Target for this series: a volume per atom of 28.9 Å³ for TiO2 (P6_3/mmc), within 0.3 Å³, by adjusting the share of Ti replaced by Sn. Calculations are done with rigid-ion Morse in LAMMPS. It should be recorded that runs were possible at 0, 25, 50, 75 and 100 % and at no other settings.

The series began at 0 %, with a result of 23.3 Å³.
Because the first run was made at the extreme setting and its result was too low, the search can proceed in one direction only. The run at 25 % followed and gave 24.6 Å³.
The result moved towards the target without reaching it. A run further on, at 50 %, gave 26.0 Å³.
Since the last step did not go far enough, 75 % was tried next. The result was 27.5 Å³.
A straight line through the last two runs reaches the target at about 98 %. The nearest available setting, 100 %, gave 29.0 Å³.
This result falls within the accepted tolerance around the target of 28.9 Å³. No further setting was tested.